Target: a shortest interatomic distance of 2.93 Å for SrCl2 (fluorite), within 0.01 Å. Variable: pressure. Method: PBE in the unnamed code. The set of possible settings is fixed. It consists of -2, -1, 0, 0.3, 0.7, 1.5, 3, 5, 7.5 and 10 GPa.

At 0 GPa, the first run gives 3.05 Å. Because pressure usually brings the atoms closer together and the current value is too high, the next setting to try is 1.5 GPa. This yields 3.01 Å. A straight line through the last two runs reaches the target at about 4.50 GPa. The nearest available setting is 5 GPa. It gives 2.93 Å. That meets the tolerance, and the search stops after three runs.

The table lists all runs described above, in the order they were made.

| pressure (GPa) | shortest distance (Å) |
|---|---|
| 0 | 3.05 |
| 1.5 | 3.01 |
| 5 | 2.93 |